**Finding the biaxial strain in the (001) plane that gives KLiTe (P4/nmm) a chosen in-plane stress**

Using SevenNet-l3i5 in SevenNet 0.13.0, we look for the biaxial strain in the (001) plane that brings the in-plane stress of KLiTe (P4/nmm) to -0.67 GPa, within 0.06 GPa. Calculations are available at -2, -1, +1 and +2 % and at no other settings.

As a starting point, we take -1 %. The result is -0.33 GPa. At this point the value is too high. It is known that more stretching needs more tensile stress, so the search moves to -2 %. The result there is -0.67 GPa. This is within the tolerance, so the search ends after two runs.